This entry seeks, among 14 films with (11-20) faces, one with a surface energy of 1.18 J/m², within 0.04 J/m². The surface energy is calculated for one candidate at a time with SevenNet-0 in SevenNet 0.13.0. Below, the mean nearest-neighbour distance of each candidate is given as found in earlier calculations.

```
candidate         crystal structure    film  mean nearest-neighbour distance (Å)
AlInS3(11-20)                   R3c   9.4 Å                               2.3364
MgScGaO4(11-20)                 R3m   8.3 Å                               1.9521
NaBiSeS(11-20)                  R3m   6.2 Å                               2.6977
InCuO2(11-20)                  R-3m  10.1 Å                               1.9170
MgCdTeS(11-20)                  R3m   8.6 Å                               2.5284
CaCN2(11-20)                   R-3m   7.4 Å                               1.5183
Al2CS(11-20)                    R3m   3.5 Å                               2.0010
LaAlO3(11-20)                  R-3c  10.7 Å                               1.9817
RbLaO2(11-20)                  R-3m   3.8 Å                               2.3272
Mg3N2(11-20)                   R-3c   5.4 Å                               2.0446
AlGa2AsP2(11-20)               P3m1   5.9 Å                               2.3608
Mn2BiSb(11-20)                P-6m2   8.4 Å                               2.7576
Y2O3(11-20)                   P-3m1   3.7 Å                               2.1350
CrN(11-20)                  WC type   5.4 Å                               1.8940
```

For films with (11-20) faces, earlier results show that the surface energy is mostly lower where the mean nearest-neighbour distance is larger. This rule guides which candidate comes next.

CrN(11-20) comes first. Its surface energy is 1.63 J/m². Too high a value calls for a larger mean nearest-neighbour distance. The candidate RbLaO2(11-20), with 2.3272 Å, is calculated next and gives 0.50 J/m². On a straight line through the previous two results, the target falls at a mean nearest-neighbour distance of about 2.0665 Å. Next is Mg3N2(11-20) (2.0446 Å), giving 1.30 J/m². From a linear estimate the target lies near a mean nearest-neighbour distance of 2.0870 Å. Among the candidates left, Y2O3(11-20) at 2.1350 Å is closest. It returns 1.15 J/m². This crystal matches the target of 1.18 J/m² and is the one that was looked for. The search ends after four runs.